## Identification of a crystal with a specified density of states near the Fermi level among films that contain niobium

This record covers a search among 11 films that contain niobium for a density of states near the Fermi level of 1.036 states/eV per atom within 0.020 states/eV per atom. The density of states near the Fermi level of each candidate was calculated individually, using PBEsol in GPAW 26.7.0. Values of mean nearest-neighbour distance for all candidates, taken from previous calculations, were as follows.

| candidate | crystal structure | film | mean nearest-neighbour distance (Å) |
|---|---|---|---|
| TaNbC2(110) | P4/mmm | 6.7 Å | 2.15 |
| TiNbSi2Ge2(110) | F222 | 4.2 Å | 2.55 |
| NbFeCoSi(110) | F-43m | 6.2 Å | 2.43 |
| TaNb3Mo2(11-20) | P-3m1 | 6.8 Å | 2.73 |
| TiNbC2(11-20) | R-3m | 9.3 Å | 2.12 |
| NbAl6W(010) | C2/m | 5.8 Å | 2.65 |
| Ta2NbC3(10-11) | P-62m | 7.5 Å | 2.06 |
| TaNbSi4(0001) | – | 9 Å, Nb at the surface | 2.56 |
| NbW2Mo4(0001) | – | 13 Å, Nb at the surface | 2.63 |
| NbW2Si6(001) | Fmmm | 20.5 Å | 2.59 |
| Ta2NbN3(10-10) | P-62m | 18.0 Å | 2.05 |

The candidates were ordered using a trend found in earlier results for films that contain niobium: those with a larger mean nearest-neighbour distance mostly had a higher density of states near the Fermi level.

A first calculation for Ta2NbC3(10-11) returned 0.351 states/eV per atom. Too low. The next candidate, NbAl6W(010), had a larger mean nearest-neighbour distance (2.65 Å) and gave 0.356 states/eV per atom. With the result too low, the search moved to a larger mean nearest-neighbour distance: TaNb3Mo2(11-20) (2.73 Å), which gave 1.043 states/eV per atom. This crystal matched the requirement, and the search ended after three runs.